Matching a wanted transverse speed of sound with one of the crystals that contain molybdenum

Which of 9 crystals that contain molybdenum has a transverse speed of sound of 3.7 km/s, within 0.1 km/s? We calculate the transverse speed of sound for one candidate at a time, with LDA in Quantum ESPRESSO.

From earlier calculations we already know the mean nearest-neighbour distance for each candidate:

```json
[
  {"candidate": "RuMoSi (half-Heusler)", "mean nearest-neighbour distance (Å)": 2.48},
  {"candidate": "VMo (CsCl type)", "mean nearest-neighbour distance (Å)": 2.61},
  {"candidate": "PtWMo2 (P4/mmm)", "mean nearest-neighbour distance (Å)": 2.75},
  {"candidate": "AlRu2Mo (Heusler)", "mean nearest-neighbour distance (Å)": 2.61},
  {"candidate": "AgMo3 (Cu3Au type)", "mean nearest-neighbour distance (Å)": 2.77},
  {"candidate": "NiMo3 (Cu3Au type)", "mean nearest-neighbour distance (Å)": 2.69},
  {"candidate": "WMoN2 (Pmm2)", "mean nearest-neighbour distance (Å)": 2.15},
  {"candidate": "NbMo (CsCl type)", "mean nearest-neighbour distance (Å)": 2.75},
  {"candidate": "CrWMo2N4 (P-3m1)", "mean nearest-neighbour distance (Å)": 2.10}
]
```

In earlier results for crystals that contain molybdenum, the transverse speed of sound mostly falls as the mean nearest-neighbour distance rises, so a larger mean nearest-neighbour distance points to a lower transverse speed of sound. This guides our choice.

We start with VMo. Its transverse speed of sound comes out as 3.0 km/s.

Since the value is too low, the next candidate has a smaller mean nearest-neighbour distance: WMoN2 with 2.15 Å, giving 3.7 km/s.

That is close enough to the target of 3.7 km/s, so this crystal is the answer.